Calculations with PBE+D3(BJ) in VASP are used to find the strain along [010] under uniaxial stress at which the volume per atom of BiSbTe3 (P2/m) comes to 33.33 Å³, to within 0.02 Å³. Calculations are available only at 0, +1, +2 and +3 %.

At 0 %, the starting point, the calculation gives 33.07 Å³. So far the result is too low. It is known that stretching a crystal usually gives it more volume. The search therefore moves to +2 %, and the result there is 33.29 Å³.

The target has not yet been reached, although the last step went the right way. The next calculation is carried out beyond the previous setting, at +3 %, giving 33.38 Å³. The results for +2 % and +3 %, two neighbouring settings, enclose the target of 33.33 Å³, and no setting between them is available. Neither result is within the tolerance. The closer one is +2 %, with 33.29 Å³, and a straight-line estimate reaches the target at about +2.4 %.